In this section I look among 13 crystals that contain platinum for one whose volume per atom is 15.4 Å³, to within 0.2 Å³. Each candidate was calculated in turn with EAM, using LAMMPS. The table below gives the mean atomic mass of every candidate, which was known before the search began.

| candidate | structure | mean atomic mass (u) |
|---|---|---|
| NiCu5AgPt | Pmm2 | 85 |
| Al3Pt | Cu3Au type | 69 |
| NiCu2Pt | R3m | 95 |
| TaPt4 | I4/m | 192 |
| Fe3Ni3Pt | R3m | 77 |
| Co3PdPt3 | R3 | 124 |
| CoNi2Cu4Pt | P4/mmm | 78 |
| Fe3Ni8Pt | C2/m | 69 |
| CoCu3Pt2 | P3m1 | 107 |
| Pt3Mo | I4/mmm | 170 |
| CoNiPdPt | P4mm | 105 |
| CoNiPt2 | R3m | 127 |
| Fe5Ni4AgPt2 | Pmm2 | 84 |

In earlier results for crystals that contain platinum, the mean atomic mass and the volume per atom have mostly risen together, a higher mean atomic mass going with a larger volume per atom. I follow this trend in picking the next candidate.

The first candidate is CoNiPt2, with a volume per atom of 13.1 Å³.

Too low. The next choice is therefore TaPt4, with a higher mean atomic mass of 192 u. Its result is 15.7 Å³.

Too high. The next choice is therefore Pt3Mo, with a lower mean atomic mass of 170 u. Its result is 15.4 Å³.

This is the crystal I was looking for, so the search ends here, after three runs.